**Setting the density of Ti3NiSi4 (Pm) through the choice of biaxial strain in the (100) plane**

We want the biaxial strain in the (100) plane at which Ti3NiSi4 (Pm) has a density of 4.76 g/cm³, to within 0.01 g/cm³. The runs use PBEsol in VASP 6.6.1. The available settings are -4.5, -3, -1.5 and 0 %. There are no runs at any other setting.

The first run is at -3 % and gives 4.95 g/cm³. The value so far is too high. Since stretching a crystal usually lowers its density, the next setting to try is -1.5 %, on the side that this points to. It gives 4.85 g/cm³. On a straight line through the last two results, the target sits at about -0.2 %. At 0 %, the nearest setting, we get 4.75 g/cm³. This lies within the tolerance of the target, and the search is done.